### Tuning the in-plane stress of SiC (zinc blende) by biaxial strain in the (111) plane

This search concerns SiC (zinc blende): which biaxial strain in the (111) plane gives an in-plane stress of 5.95 GPa, within 1.00 GPa? Each run is a PBEsol calculation in VASP. The settings available for the runs are -2, -1, +1 and +2 %, and no others.

The search opens with a run at -1 %, which gives -6.17 GPa.

The value so far is too low. Since more stretching needs more tensile stress, we move to +1 %, which gives 5.68 GPa.

That is within the tolerance, and the search ends after two runs.